The aim is to identify one of 13 crystals that contain palladium with a density of states near the Fermi level of 0.32 states/eV per atom, accurate to 0.03 states/eV per atom, and PBEsol calculations in CP2K are carried out candidate by candidate. The geometries entering these calculations stem from an earlier relaxation with r2SCAN. For all candidates the mean atomic mass is available in advance, as the following table shows.

| candidate | structure | mean atomic mass (u) |
|---|---|---|
| SrPdP | P6_3/mmc | 75.0 |
| LuPd2Si2 | I4/mmm | 88.8 |
| PdRh5 | P-3m1 | 103.5 |
| Pd2Pt3RuSi3 | Amm2 | 109.3 |
| Ag3Pd | P-6m2 | 107.5 |
| PdAs2O6 | P-31m | 39.1 |
| LaPd2Ge2 | I4/mmm | 99.4 |
| Ba2PdO3 | Immm | 71.5 |
| Pd2Ir3RuSi3 | Amm2 | 108.3 |
| CoPdSi2 | P2_1 | 55.4 |
| NiPdSiGe | P2_1 | 66.5 |
| NiPdGe2 | Pmc2_1 | 77.6 |
| BaPd5 | P6/mmm | 111.6 |

Earlier results for crystals that contain palladium show that those with a higher mean atomic mass mostly have a higher density of states near the Fermi level, and this trend guided the choice of candidates.

1. Beginning with LaPd2Ge2, one obtains a density of states near the Fermi level of 0.54 states/eV per atom.
2. Too high a result leads next to NiPdGe2, whose mean atomic mass of 77.6 u is lower, and the calculation gives 0.31 states/eV per atom.

As this result meets the target within the tolerance, this crystal is the one being looked for, and the search was complete after two runs.